### A target electron affinity among films with (110) faces

The aim was to find, among 12 films with (110) faces, one whose electron affinity is 1.22 eV to within 0.10 eV, calculating candidates one after another with PBE in GPAW. We took structures that had already been relaxed with PBEsol.

The band gap of every candidate is available from earlier calculations and is collected here.

| candidate | crystal structure | film | band gap (eV) |
|---|---|---|---|
| GaP(110) | – | 10 Å, P at the surface | 1.005 |
| AlAs(110) | zinc blende | 18.1 Å | 0.930 |
| LiAgTe(110) | half-Heusler | 11.5 Å | 1.153 |
| Na2PS3(110) | C2/m | 16.7 Å | 2.816 |
| CuCl(110) | zinc blende | 9.4 Å | 1.062 |
| AlGaInAs3(110) | C222_1 | 16.5 Å | 0.396 |
| ZrNF(110) | half-Heusler | 7.3 Å | 3.237 |
| CsCl(110) | rock salt | 9.7 Å | 4.296 |
| InTe(110) | C2/m | 12.4 Å | 0.247 |
| MgCdSe2(110) | Pmn2_1 | 7.6 Å | 1.115 |
| Cs2TiBr2Cl4(110) | Imm2 | 18.0 Å | 1.740 |
| SnO2(110) | I4_1/amd | 5.7 Å | 2.071 |

In earlier results for films with (110) faces, the electron affinity was mostly smaller where the band gap was larger. The search uses this as a guide.

1. For AlGaInAs3(110), the first candidate, the electron affinity is 4.21 eV.
2. Since the result is too high, we chose ZrNF(110), whose band gap is larger at 3.237 eV, and obtained 1.97 eV.
3. Joining the last two results by a straight line suggests a band gap of roughly 4.188 eV. The closest remaining candidate is CsCl(110), at 4.296 eV, which yields 1.20 eV.

The target, 1.22 eV, is thus matched within the tolerance, and the search ends with this crystal after three runs.